## Finding the pressure that gives Al2Au (antifluorite) a chosen density

For Al2Au (antifluorite) I look for the pressure at which the density comes to 8.048 g/cm³, within 0.050 g/cm³, using r2SCAN calculations in GPAW. Runs are possible at 0, 5, 10 and 20 GPa, and at no other settings.

To start, I take 0 GPa and get 7.636 g/cm³. So far the result is too low, and I know that pressure raises the density. That points me to 10 GPa. It gives 8.206 g/cm³.

A straight line through the last two runs reaches the target at about 7.2 GPa. The nearest setting available is 5 GPa, which gives 7.939 g/cm³. Between 5 GPa and 10 GPa there is no further setting to try, and the target 8.048 g/cm³ lies between their results. Neither result is within the tolerance. I take 5 GPa as the closest, giving 7.939 g/cm³, and estimate by a straight line that 7.0 GPa would hit the target.